Finding the biaxial strain in the (001) plane at which Al4CoNi3 (P4/mmm) reaches a set in-plane stress

At which biaxial strain in the (001) plane does the in-plane stress of Al4CoNi3 (P4/mmm) reach −1.0 GPa, within 0.2 GPa? PET-OMat-S calculations in UPET 0.3.1 answer this. No setting other than -1.5, -0.75, +0.75 and +1.5 % can be run.

The search starts at −1.5 %, which gives −1.9 GPa.
The current value is too low, and more stretching needs more tensile stress. This points to +0.75 % as the next setting. It gives 1.1 GPa.
A straight line through the last two runs reaches the target at about −0.83 %. The nearest available setting, −0.75 %, gives −1.0 GPa.
This is within the tolerance, so the search ends.